ZrPtGe2 (Pmn2_1): determination of the shear strain between [010] and [100] that yields a target mean nearest-neighbour distance

It is to be determined at which shear strain between [010] and [100] the mean nearest-neighbour distance of ZrPtGe2 (Pmn2_1) reaches 2.599 Å, within 0.002 Å. This is answered by calculations with PBE in SIESTA. Calculations can be performed only at 0, +1.5, +3 and +4.5 %.

The initial setting is 0 %, for which the calculation gives 2.636 Å. Because the first run was placed at the end of the available range and its value was too high, the search is restricted to the settings on one side. The next run uses +1.5 %, and 2.623 Å is obtained. A straight line through the last two runs reaches the target at about +4.3 %. The nearest available setting, +4.5 %, is used next and gives 2.598 Å. The target is thereby met within the tolerance, so no further runs are made.